**The mean nearest-neighbour distance of AlGaPN (Pmm2) as a function of biaxial strain in the (001) plane**

Calculations with PBEsol, done in VASP, are used to find the biaxial strain in the (001) plane at which the mean nearest-neighbour distance of AlGaPN (Pmm2) comes to 2.0656 Å, within a tolerance of 0.0010 Å. For reference, the available settings are -2, -1, 0, +1 and +2 %, and no others.

Starting at 0 %, the calculation gives 2.0630 Å.

A value that is too low calls for a change of setting, and stretching a crystal usually moves its atoms apart. The next choice is +2 %, with a result of 2.0772 Å.

The target lies between the results at 0 % and +2 %, so the next run is at +1 %, between the two. It gives 2.0701 Å.

The search ends without a match. The target of 2.0656 Å lies between the results for 0 % and +1 %, two neighbouring settings, but neither is within the tolerance. The closest is 0 %, with 2.0630 Å. A straight line between the two results reaches the target at about +0.4 %.

The table below lists every run described above, in the order in which they were made.

```
strain (%),mean nearest-neighbour distance (Å)
0,2.0630
2,2.0772
1,2.0701
```